### Determination of the pressure that yields a target lattice parameter b in Ba3ZrTi2O9 (Pmm2)

At which pressure does the lattice parameter b of Ba3ZrTi2O9 (Pmm2) attain 12.0600 Å, within a tolerance of 0.0060 Å? This question is addressed by PET-OMat-S+D3(BJ) calculations in UPET. In the present work, only the settings 0, 1.5, 3 and 6 GPa were accessible to calculation.

We begin at 0 GPa, which gives 12.1180 Å.

The value obtained so far is too high. Since pressure usually shortens the lattice parameters, the next run used 1.5 GPa, which gave 12.0879 Å.

A straight line through the last two runs reaches the target at approximately 2.9 GPa. The nearest available setting, 3 GPa, gives 12.0587 Å.

The value thus meets the target of 12.0600 Å within the stated tolerance, and the search ends here after three runs.